The question here is at which share of Si replaced by Al the lattice parameter a of NiSi (Pmmn) reaches 2.9655 Å, within 0.0020 Å. We answer it with PBEsol calculations in VASP. Runs can only be done at the following settings: 0, 6.25, 12.5 and 25 %.

Starting at 6.25 %, we get 2.9504 Å. That is too low, and from one run we cannot tell which way to go, so the second run is at 0 %. It gives 2.9656 Å. The target of 2.9655 Å is met within the tolerance, and the search ends here. Interpolated between the runs, exactly 2.9655 Å falls at about 0.04 %.